## The density of Sb (R-3m) and the pressure needed to reach a given value

Using PBE in VASP, we search for the pressure at which the density of Sb (R-3m) equals 6.60 g/cm³ to within 0.04 g/cm³. Here the choice is limited: a run can be performed at 0, 1.5, 3 and 6 GPa, and at no other setting.

At 0 GPa, the first calculation gives a value of 6.37 g/cm³. So far the result is too low. Physics tells us that pressure raises the density, and following that hint we move to 3 GPa, where the value comes out at 6.84 g/cm³.

A straight line through the last two runs reaches the target at about 1.5 GPa. The nearest available setting is 1.5 GPa, which gives 6.62 g/cm³. That falls within the tolerance, so no further runs are needed, and the search is complete after three runs.